### Biaxial strain in the (0001) plane needed for a given volume per atom in GaIn3Se3S (P3m1)

Goal: find the biaxial strain in the (0001) plane at which the volume per atom of GaIn3Se3S (P3m1) reaches 27.20 Å³, within 0.04 Å³. Calculations with PBE+D3(BJ) in CP2K 2026.2. Only -1, -0.5, 0, +0.5 and +1 % are open for calculation.

Run 1: 0 %, result 27.60 Å³. As stretching a crystal usually gives it more volume, a value that is too high calls for a step toward −1 %. That run gives 27.20 Å³. This result is close enough to 27.20 Å³, and the search ends.